# Progress on finding a wanted ionisation energy among films with (11-20) faces

Among 9 films with (11-20) faces, we look for an ionisation energy of 5.89 eV within 0.04 eV, running PBEsol calculations in GPAW 26.7.0 for one candidate at a time. We relax the crystal structures with PBE before these calculations. The table shows the band gap of every candidate, taken from earlier calculations.

```
candidate,crystal structure,film,band gap (eV)
In2CO(11-20),P3m1,3.7 Å,0.368
MgCdSe2(11-20),P3m1,6.5 Å,2.122
GaBSb2(11-20),R3m,4.0 Å,0.971
NaYF4(11-20),R-3m,3.9 Å,6.662
Mg3TeSeS(11-20),P3m1,4.3 Å,3.126
MgBeO2(11-20),P3m1,7.6 Å,3.404
InN(11-20),–,"7 Å, In at the surface",0.516
MgCd3Te2Se2(11-20),P3m1,4.5 Å,2.504
Al5Ga3In2N10(11-20),–,"8 Å, In at the surface",1.254
```

Earlier results for films with (11-20) faces show that those with a larger band gap mostly have a higher ionisation energy, and this guides the choice.

For In2CO(11-20), the first candidate, we get 5.15 eV. The result is too low, so we move to a crystal with a larger band gap: MgCdSe2(11-20), with 2.122 eV. It gives 6.02 eV. By linear estimate from the last two results, the target lies near a band gap of 1.860 eV. The closest remaining candidate, Al5Ga3In2N10(11-20) at 1.254 eV, gives 5.27 eV. After three runs, the search stops here. The results point to a band gap between 1.254 eV and 2.122 eV for the wanted crystal, yet no untried candidate lies in that interval. The nearest value comes from MgCdSe2(11-20), with 6.02 eV.